Using the unnamed code and PBEsol, we sought the strain along [001] under uniaxial stress at which the c-axis Drude plasma energy of Al (fcc) comes to 12.631 eV, with a tolerance of 0.020 eV. The possible settings are -2, -1, +1 and +2 %, and no others.

Starting at -1 %, we obtain 12.286 eV.

This falls short of the target, but a single run cannot show the direction. At +2 %, the second run yields 12.627 eV. This lies close enough to the target of 12.631 eV, and the search is complete after two runs.